Tuning the mean nearest-neighbour distance of VAlSe4 (single layer) by biaxial strain in its plane

The mean nearest-neighbour distance of VAlSe4 (single layer) should come to 2.5043 Å, within 0.0007 Å. The biaxial strain in its plane that achieves this is sought with PBE in GPAW 26.7.0. At -0.75, 0, +0.75 and +1.5 % a run is possible, and at no other setting.

The first run, at +1.5 %, gives 2.5140 Å. Current value: too high. It is known that stretching a crystal usually moves its atoms apart. Accordingly, +0.75 % comes next and gives 2.5093 Å. From the last two runs, a linear estimate gives roughly −0.05 %. 0 % is the nearest setting on offer, and it yields 2.5044 Å. Here the search ends, since the result is within the tolerance.

Listed here in chronological order are all the runs just described.

| strain (%) | mean nearest-neighbour distance (Å) |
|---|---|
| 1.5 | 2.5140 |
| 0.75 | 2.5093 |
| 0 | 2.5044 |